Band gap of SrSnO3 (cubic perovskite) as a function of pressure

The band gap of SrSnO3 (cubic perovskite) depends on the pressure. The setting at which it reaches 2.69 eV, within 0.06 eV, is located here by calculations with r2SCAN+SOC in VASP 6.6.1. Before these calculations, the structures were relaxed with a different method, r2SCAN. Calculations can be performed only at the following settings: 0, 4, 8 and 16 GPa.

A first calculation at 0 GPa yields 2.07 eV.

The next run uses 8 GPa and gives 2.70 eV. It was chosen because the first run, at a setting at one end of the range, had given a value that was too low, which left only settings on one side. This result agrees with the target of 2.69 eV within the tolerance, and the search ends after two runs.